Find, with WC in SIESTA, the pressure that gives Ni3Cu3Sn2 (R3m) a volume per atom of 13.22 Å³ within 0.02 Å³. Runs are possible only at 0, 1.5, 3, 4.5 and 6 GPa.

Start at 4.5 GPa, which gives 12.99 Å³. Because pressure lowers the volume per atom, a value that is too low calls for 1.5 GPa. Result: 13.22 Å³. The target of 13.22 Å³ is met within the tolerance, and the search stops here.